Among 9 crystals of space group Fddd, find one with a density of 6.9 g/cm³ (tolerance 0.3 g/cm³). Calculations: LDA in the unnamed plane-wave code, one candidate per run.

For all candidates the mean atomic mass is known already:

```
candidate  mean atomic mass (u)
Al2Ru                     51.68
Nb                        92.91
Ni                        58.69
S                         32.06
Mo                        95.95
V                         50.94
TiGe2                     64.38
TiSi2                     34.68
SiO2                      20.03
```

Going by past results for crystals of space group Fddd, those with a higher mean atomic mass mostly show a higher density, and the candidate is chosen accordingly.

First candidate Nb, result 8.8 g/cm³. Since the value is too high, the next candidate is TiGe2, whose mean atomic mass is lower (64.38 u). Result: 7.1 g/cm³. It matches 6.9 g/cm³, which ends the search after two runs.